At which strain along [010] under uniaxial stress does the density of GaInTeSe (Fmmm) reach 6.034 g/cm³, within 0.004 g/cm³? Calculations with PBEsol in VASP answer this. The search is limited to the settings -0.75, 0, +0.75 and +1.5 %, since runs are possible there and nowhere else.

A first run at 0 % gives 6.065 g/cm³. The current result is too high, and stretching a crystal usually lowers its density. The search therefore continues with +1.5 %, which gives 6.010 g/cm³. A straight line through the last two points crosses the target at about +0.85 %. Of the available settings, +0.75 % is nearest. It gives 6.036 g/cm³. This result is close enough to the target, so no further run is needed.